The task was to find, among 15 crystals that contain oxygen, one whose minimum direct gap was 2.351 eV within 0.200 eV. Candidates were calculated one at a time with HSE06@PBE in GPAW. Before these calculations, the crystal structures were relaxed with PBE+D3(BJ).

The mean atomic mass was already known for each candidate and is listed below.

| candidate | structure | mean atomic mass (u) |
|---|---|---|
| Sb3As5O12 | P1 | 46.6 |
| CdSn3O4 | P4mm | 66.6 |
| HgO | P3_221 | 108.3 |
| H2O | C222_1 | 6.0 |
| ZnSn3O4 | I4mm | 60.7 |
| Hg2GeO4 | Fddd | 76.8 |
| LaBiI2O2 | P4mm | 105.6 |
| CdSiO3 | C2/m | 37.7 |
| SeO2 | Pmc2_1 | 37.0 |
| MgCd2Sn3O6 | P4mm | 58.4 |
| HgSiO3 | C2/m | 55.3 |
| LiSe2ClO2 | Imm2 | 38.7 |
| AsPO4 | Pnma | 28.3 |
| AgPH2O2 | C2/m | 28.8 |
| ZnSnO3 | C2/m | 46.4 |

Earlier results for crystals that contain oxygen showed that those with a higher mean atomic mass mostly had a smaller minimum direct gap, and this guided the choice.

The search began with LaBiI2O2, at 2.731 eV.

The value exceeded the target, so we moved to a higher mean atomic mass and took HgO (108.3 u), which gave 2.357 eV.

That matched the target of 2.351 eV, so the search stopped after two runs.